The aim was to find the share of Se replaced by S at which the mean nearest-neighbour distance of SrSe (rock salt) reached 3.0047 Å, within 0.0050 Å. Each run was a PET-OMAD-S+D3(BJ) calculation in UPET. The calculations could be set up only at the following settings: 0, 25, 50, 75 and 100 %.

The starting point was 75 %, where the value came out as 2.9760 Å. Since the result was too low and a single run did not show the direction, 25 % was tried next. The value there was 3.0312 Å. A straight line through the last two runs reached the target at about 49 %. The nearest available setting was 50 %, which gave 3.0035 Å. That value was close enough to 3.0047 Å, and the search stopped there, having taken three runs.